**Selecting a crystal from crystals of four elements by its maximum zone-centre phonon frequency without LO shift**

Which of 13 crystals of four elements has a maximum zone-centre phonon frequency without LO shift of 634.12 cm⁻¹, within 20.00 cm⁻¹? I calculate the maximum zone-centre phonon frequency without LO shift with PET-MAD-S 1.6 in UPET, one candidate at a time. For each candidate, the bulk modulus from earlier calculations is:

| candidate | structure | bulk modulus (GPa) |
|---|---|---|
| Ti2VMoN4 | Cm | 285 |
| AlGaIn2Sb4 | P3m1 | 46 |
| Al6Sb3As2P | Cm | 60 |
| GaCuAsBr | I2_12_12_1 | 45 |
| InCd2AgS4 | Pmn2_1 | 58 |
| Al3GaIn2N6 | P3m1 | 179 |
| Mg2Cd3Te3Se2 | Cm | 41 |
| YAlGa2N4 | Pm | 166 |
| Ti2NbVN4 | C2/m | 269 |
| Zr2NbCN2 | Immm | 221 |
| VWPC | R3m | 244 |
| Ti2MoCN2 | I4/mmm | 273 |
| Ta2NbWS8 | P2/m | 77 |

For crystals of four elements, earlier results link a higher bulk modulus to a higher maximum zone-centre phonon frequency without LO shift in most cases. I pick candidates with this in mind.

1. For Ti2MoCN2, the first candidate, the maximum zone-centre phonon frequency without LO shift comes out as 581.75 cm⁻¹.
2. Too low, so I move to a higher bulk modulus and pick Ti2VMoN4 (285 GPa). The result is 645.05 cm⁻¹.

This is the crystal I was looking for, so the search ends here.